This section asks one question. What biaxial strain in the (001) plane gives Co2C (Pnnm) a density of states near the Fermi level of 0.960 states/eV per atom, within 0.007 states/eV per atom? Runs with PBE in VASP settle it. Only the settings 0, +1.2, +2.4 and +3.6 % are available for runs.

At 0 %, the first run yields 0.925 states/eV per atom. The search started from an extreme setting. That run gave a value that was too low. All remaining settings therefore lie on one side. The next choice was +2.4 %, which gave 1.010 states/eV per atom. By a linear estimate from the last two runs, the target lies near +1.0 %. The closest setting is +1.2 %. Its result is 0.962 states/eV per atom. This is close enough to the target of 0.960 states/eV per atom. The search stops here.